The strain along [110] under uniaxial stress is sought at which the density of ThRu2Ge2 (I4/mmm) comes to 10.60 g/cm³, within 0.01 g/cm³. The density is calculated with r2SCAN in the unnamed plane-wave code. Restriction: the setting is limited to -0.8, 0, +0.8 and +1.6 %.

At 0 %, the first run gives 10.56 g/cm³. The value so far is too low. Since stretching a crystal usually lowers its density, the next setting is -0.8 %, on the side this indicates. It gives 10.60 g/cm³. This is within the tolerance, and the search ends.